This search covers 8 crystals of space group R3. The goal is a density of states near the Fermi level of 0.71 states/eV per atom, within 0.03 states/eV per atom. Each candidate is calculated in turn with LDA in GPAW 26.7.0.

Earlier calculations give the volume per atom for every candidate. They are listed here.

| candidate | volume per atom (Å³) |
|---|---|
| Cu2GeSnO6 | 10.163 |
| Mn3FeSi4 | 10.769 |
| MnCr3Si4 | 11.376 |
| Ge7C | 17.799 |
| SiGe7 | 20.010 |
| Ni4Si3Ge | 11.259 |
| Ge7Sn | 21.451 |
| Ti4Si3Ge | 14.717 |

Earlier results for crystals of space group R3 show a trend. Those with a larger volume per atom mostly have a lower density of states near the Fermi level. This trend guides the choice of candidates. Candidate one is Ge7Sn. Its calculated density of states near the Fermi level is 0.24 states/eV per atom. This lies below the target. Next is Ti4Si3Ge, whose volume per atom is smaller, at 14.717 Å³. Its result is 0.71 states/eV per atom. This crystal meets the target. No further candidates were checked.